Choosing the share of V replaced by Nb to tune the lattice parameter a of V3Ni (Pm-3n)

At which share of V replaced by Nb does the lattice parameter a of V3Ni (Pm-3n) reach 4.9623 Å, within 0.0200 Å? Calculations with SevenNet-0 in SevenNet 0.13.0 answer this. The possible settings are 0, 66.7, 83.3 and 100 %, and no others.

At 100 %, the starting value is 5.1062 Å. Since the first run was already at an end of the range and came out too high, all remaining settings lie on one side. 66.7 % is next and gives 4.9717 Å. This lies close enough to the target of 4.9623 Å, and the search is complete after two runs.